### Finding the biaxial strain in the (111) plane at which GaP (zinc blende) reaches a given minimum direct gap

In this example, the biaxial strain in the (111) plane is sought at which the minimum direct gap of GaP (zinc blende) reaches 1.529 eV, within 0.040 eV. The question is answered by calculations with PBEsol in VASP 6.6.1. It should be kept in mind that runs are possible at -1.5, 0, +1.5 and +3 % and at no other settings.

The first run is made at 0 %, and a value of 1.820 eV is obtained. Since the value is too high and the right direction is not yet known, a second run is made at +3 %. This gives 1.208 eV.

A linear estimate from the last two runs puts the target at about +1.4 %. Since the nearest setting that can be used is +1.5 %, the next run is made there. It gives 1.509 eV. This is within the tolerance, so the search is complete.